# Finding the biaxial strain in the (0001) plane that gives Ga4InN5 (R-3m) a chosen minimum direct gap

We look for the biaxial strain in the (0001) plane that gives Ga4InN5 (R-3m) a minimum direct gap of 2.015 eV, within 0.010 eV, using HSEsol calculations in the unnamed plane-wave code. All geometries had first been relaxed with PBEsol, a different method from the one used here. The available runs cover -1, -0.5, 0, +0.5 and +1 % and nothing in between.

The search opens at 0 %, where the result is 2.134 eV. The result lies above the target, and one run cannot tell whether to raise or lower the setting. A second run at -1 % probes this and gives 2.236 eV. Drawing a straight line through the last two points puts the target near +1.17 %. The closest setting we can use is +1 %, and it yields 2.017 eV. The value meets the target of 2.015 eV within the tolerance. The search is complete after three runs.